# Searching among crystals of three elements for a chosen band gap

The search here runs through 14 crystals of three elements, looking for a band gap of 6.7 eV within 0.2 eV. Each candidate is calculated in turn with B1WC, using VASP 6.6.1. The atoms sit where a prior relaxation with r2SCAN placed them.

The table below lists the mean atomic mass of each candidate, known beforehand.

<table>
<tr><th>candidate</th><th>structure</th><th>mean atomic mass (u)</th></tr>
<tr><td>Sr2AuP</td><td>Heusler</td><td>101</td></tr>
<tr><td>MgAs2O6</td><td>P-42_1m</td><td>30</td></tr>
<tr><td>CuInS2</td><td>P-4m2</td><td>61</td></tr>
<tr><td>PNO</td><td>Cc</td><td>20</td></tr>
<tr><td>Be2TeSe</td><td>P-4m2</td><td>56</td></tr>
<tr><td>In3AsP2</td><td>I-4m2</td><td>80</td></tr>
<tr><td>HfTiSe4</td><td>P2_1</td><td>90</td></tr>
<tr><td>CsPbBr3</td><td>Pnma</td><td>116</td></tr>
<tr><td>Ga2InSb3</td><td>Imm2</td><td>103</td></tr>
<tr><td>NbGaO4</td><td>C2/m</td><td>38</td></tr>
<tr><td>Pb5SeS4</td><td>C2/m</td><td>124</td></tr>
<tr><td>YAuO2</td><td>R-3m</td><td>79</td></tr>
<tr><td>TlAgTe</td><td>Pnma</td><td>147</td></tr>
<tr><td>TiSnS4</td><td>I-4</td><td>49</td></tr>
</table>

For crystals of three elements, earlier calculations suggest that the band gap is mostly smaller when the mean atomic mass is higher. The choice of candidates follows that trend.

The search starts with Ga2InSb3, which gives 0.4 eV. To bring the value up, a crystal with a lower mean atomic mass is chosen: MgAs2O6, at 30 u. It gives 1.8 eV. Below the target, then. Next in line is PNO, chosen for its lower mean atomic mass of 20 u, and it gives 6.6 eV. This is the crystal the search was looking for, found after three runs.